## Screening films with (100) faces for a chosen ionisation energy

In this exercise, the ionisation energy of 9 films with (100) faces is calculated candidate by candidate with PBE in VASP, until one is found at 4.477 eV within 0.100 eV.

We begin from the values of band gap found in earlier calculations, which are given for each candidate in the table.

```
candidate      crystal structure              film  band gap (eV)
SiO2(100)               I4_1/amd             5.3 Å          3.886
CO2(100)                P4_12_12            10.2 Å          5.107
Ge4Sn(100)                  C2/m  12.1 Å, H-capped          0.375
ZnSiO3(100)                 C2/m            19.9 Å          1.416
AlIn2Sb3(100)              I-4m2             6.9 Å          0.174
MgSiN2(100)               Pna2_1             8.0 Å          2.113
Ge3Sn(100)                Pmn2_1   8.4 Å, H-capped          1.153
Mg6SiGe2(100)               Immm             4.5 Å          0.354
LaAlO3(100)               I4/mcm             5.4 Å          3.549
```

Earlier results for films with (100) faces show that those with a larger band gap mostly have a higher ionisation energy as well. This guides the choice of the next candidate. Starting with Ge3Sn(100), we obtain 4.735 eV. The result exceeds the target. We therefore turn to Ge4Sn(100), whose band gap is smaller at 0.375 eV, and obtain 4.451 eV. The result matches the target of 4.477 eV within the tolerance, so this is the crystal we were looking for.